Which of the crystals of space group Cm that contain phosphorus has the required minimum optical phonon frequency

This search covers 13 crystals of space group Cm that contain phosphorus. The goal is a minimum optical phonon frequency of 54.9 cm⁻¹ within 3.0 cm⁻¹, and candidates are calculated one after another using PET-MAD-S 1.6 in UPET 0.3.1. For each candidate we already have the bulk modulus from previous calculations, as listed here:

| candidate | bulk modulus (GPa) |
|---|---|
| In6Sb3As2P | 50 |
| Al3Ga3P2N4 | 148 |
| In6PN5 | 119 |
| Ga2In3As2P3 | 64 |
| Al7AsP6 | 78 |
| TaNb3AsP3 | 166 |
| Ga7Sb3P4 | 63 |
| In7AsP6 | 63 |
| Ga7AsP6 | 76 |
| Ga2SnPbAs2P2 | 61 |
| Al8GaInP10 | 78 |
| Ta2Nb2AsP3 | 169 |
| Ga5InP6 | 77 |

We rely on a trend seen earlier for crystals of space group Cm that contain phosphorus: where the bulk modulus is higher, the minimum optical phonon frequency is mostly higher as well. This helps decide which candidate comes next.

Run 1: Al3Ga3P2N4, giving 96.8 cm⁻¹.

Since the value is too high, the next choice is Al7AsP6, whose bulk modulus of 78 GPa is lower. It yields 91.9 cm⁻¹.

To bring the value down toward the target, we try a lower bulk modulus. In6Sb3As2P, at 50 GPa, gives 34.2 cm⁻¹.

The last two results, joined by a straight line, indicate a bulk modulus of about 60 GPa. The next candidate is therefore Ga2SnPbAs2P2, whose bulk modulus of 61 GPa is closest, and the calculation gives 17.6 cm⁻¹.

The result for Ga2SnPbAs2P2 moved away from the target, against the rule of thumb, so bulk modulus is not all that counts. The search continues. To bring the value up toward the target, we try a higher bulk modulus. Ga7AsP6, at 76 GPa, gives 73.3 cm⁻¹.

That is above the target, so the next candidate should have a lower bulk modulus: Ga7Sb3P4, whose bulk modulus is 63 GPa. It gives 55.9 cm⁻¹.

This crystal falls within the tolerance of the target, so the search ends with it.